Using MACE 0.3.16 with MACE-MPA-0, runs at several values of the strain along [010] under uniaxial stress are made until the volume per atom of ZnCdSeS (Pmc2_1) is within 0.010 Å³ of 24.948 Å³. Runs are available only at the following settings: -1.2, 0, +1.2 and +2.4 %.

A first run at 0 % yields 24.857 Å³. Going to +1.2 % is the natural next step, because the value is too low and stretching a crystal usually gives it more volume. The run at +1.2 % gives 24.954 Å³.

This result is close enough to the target of 24.948 Å³, and the search stops after two runs. An interpolation between the runs puts the point of exactly 24.948 Å³ at about +1.13 %.